Our task is to find the thickness of a film with (11-20) faces at which CoAg (WC type) has a surface energy of 1.386 J/m², within 0.006 J/m². We shall do this by running LDA calculations in GPAW 26.7.0. Only the following settings are available for the runs: 5.3, 6.6, 7.9 and 9.2 Å.

Starting at 5.3 Å, we obtain 1.549 J/m².

Our first run sat at one end of the range of settings, and the value it gave was too high. The only way forward is towards the other end, so we try 7.9 Å next and obtain 1.389 J/m². That is close enough to the target of 1.386 J/m², and we can stop.